### Dependence of the volume per atom of Si3Ge3N8 (P31c) on the biaxial strain in the (0001) plane

The aim is to find the biaxial strain in the (0001) plane at which the volume per atom of Si3Ge3N8 (P31c) reaches 11.724 Å³, within 0.020 Å³. Calculations with PBEsol in VASP 6.6.1 are used to answer this. Calculations are available only at the settings 0, +1, +2 and +3 %.

The search begins at 0 %, where the result is 11.386 Å³. It is established that stretching a crystal usually gives it more volume. Since the value so far is too low, the search moved to +2 %, where the calculation gave 11.714 Å³. Since this value is within the tolerance of the target value, no further runs are needed.